I looked for the biaxial strain in the (001) plane at which the maximum atomic spin moment of MnGa4 (Im-3m) reaches 1.10 μB, within 0.01 μB, by calculating it with PBEsol in VASP. Only 0, +1.2, +2.4 and +3.6 % can be used as settings.

A first run at 0 % results in 1.05 μB.
The value from the first run, taken at an end of the range, was too low. The settings left to try all lie on the same side of it. Of these, +1.2 % is next, with a result of 1.10 μB.
With 1.10 μB at +1.2 %, the target is met after two runs.